Status of the search among crystals that contain actinium for a wanted electronic permittivity

My aim is a crystal among 10 crystals that contain actinium with an electronic permittivity of 6.668, give or take 0.100. I run r2SCAN calculations in the unnamed code for one candidate after another. Here are the known values of the band gap for the candidates, taken from earlier calculations.

```
candidate    structure  band gap (eV)
Ac2AsH2Br        P-3m1          1.861
Ac2BrClO2         P4mm          4.847
Ac2PH2Br         P-3m1          1.956
AcBr3           P6_3/m          4.618
Ac4AsPH4Br2       C2/m          1.899
AcBrO           P4/nmm          4.728
Ac4BrCl3O4        I4mm          4.864
AcI3            P6_3/m          3.324
Ac4Br3ClO4        I4mm          4.787
AcClO           P4/nmm          4.841
```

I used a trend from earlier results for crystals that contain actinium. Those with a larger band gap mostly have a lower electronic permittivity.

First I calculated AcBrO, and the electronic permittivity is 4.063.

The value is too low. So the next pick is Ac2PH2Br, whose band gap is smaller, at 1.956 eV. It gives 6.500.

The value is below the target. I therefore chose Ac2AsH2Br, with its smaller band gap of 1.861 eV, and got 6.763.

With this result, I have found the crystal I was looking for, after three runs.